Finding the thickness of a film with (100) faces that gives ZrO2 (P4_2/nmc) a desired surface energy

For ZrO2 (P4_2/nmc), we searched for the thickness of a film with (100) faces that brings the surface energy to 1.094 J/m², allowing a deviation of 0.020 J/m², using PBE as implemented in VASP. Runs are available at 5.4, 9.1, 12.7 and 16.3 Å and at no other settings.

Beginning at 12.7 Å, we find 1.165 J/m². The result is above the target, but from one run the direction to take is unclear. A run at 9.1 Å gives 1.322 J/m². The last step went the wrong way, so the next run is on the other side, at 16.3 Å. It gives 1.086 J/m². This is within the tolerance of the target value, so the search ends here after three runs.

The runs are gathered below, in the same order in which they were performed.

```
thickness (Å)  surface energy (J/m²)
12.7                           1.165
9.1                            1.322
16.3                           1.086
```